## Searching crystals that contain osmium for a target mean nearest-neighbour distance

Which of 15 crystals that contain osmium has a mean nearest-neighbour distance of 2.07 Å, within 0.03 Å? We calculate the mean nearest-neighbour distance for one candidate at a time, using r2SCAN in VASP. The following table lists the mean atomic mass of the candidates, which is already known.

| candidate | structure | mean atomic mass (u) |
|---|---|---|
| Al4FeOs | Pmc2_1 | 59.00 |
| Al3GaOs2 | C2 | 88.52 |
| OsPbAsP | P3m1 | 125.83 |
| Ni2OsSi | Heusler | 83.93 |
| ScOs2 | P6_3/mmc | 141.81 |
| Ca2OsH6 | Fm-3m | 30.71 |
| TaOs | Imma | 185.59 |
| TiOs | CsCl type | 119.05 |
| TiOsSb | P31m | 119.95 |
| RuOs | WC type | 145.65 |
| CrOsO6 | P4/mbm | 42.28 |
| Li3PdOs3O8 | R-3m | 55.06 |
| Os2As2O7 | Fd-3m | 58.39 |
| Os2Bi2O7 | Fd-3m | 82.76 |
| Ta4RuOs3 | C2 | 174.44 |

The choice was guided by earlier results for crystals that contain osmium. In that group, those with a higher mean atomic mass mostly have a larger mean nearest-neighbour distance.

The search begins with RuOs. Its mean nearest-neighbour distance is 2.66 Å. That value is too high. We move to a lower mean atomic mass and take Li3PdOs3O8, whose mean atomic mass is 55.06 u. The result is 2.09 Å. This is within the tolerance. So this crystal is the one, found after two runs.